### Adjusting the density of Si5GeP8 (Pm) by varying the biaxial strain in the (010) plane

A search was made for the biaxial strain in the (010) plane at which the density of Si5GeP8 (Pm) equals 2.712 g/cm³ to within 0.010 g/cm³, using PBE as implemented in the unnamed code. Calculations are available only at -3, -1.5, 0, +1.5 and +3 %, so the search is confined to these settings.

Starting at +3 %, the calculation gives 2.512 g/cm³. It is known that stretching a crystal usually lowers its density. As the result so far was too low, the search continued with 0 %, yielding 2.642 g/cm³. The straight line connecting the two latest results crosses the target at about -1.6 %, and the nearest available choice, -1.5 %, gives 2.710 g/cm³. That result falls within the tolerance, which brought the search to an end.